The task is to find the biaxial strain in the (0001) plane at which ScInN2 (R-3m) has a maximum zone-centre phonon frequency without LO shift of 564.0 cm⁻¹, within 1.0 cm⁻¹. Each trial is an AM05 calculation in SIESTA. Runs are available at -0.75, 0, +0.75 and +1.5 % only, so the answer must be sought among these settings.

The opening run is made at +1.5 %, and it returns 555.4 cm⁻¹. With the first run made at a limit of the range and its value too low, settings on only one side are left for consideration. 0 % is selected next. The result is 573.1 cm⁻¹. The straight line through the last pair of points crosses the target at about +0.77 %, so the next run is at +0.75 %, the nearest setting. It yields 564.1 cm⁻¹. That result is close enough to the target of 564.0 cm⁻¹, and the search ends after three runs.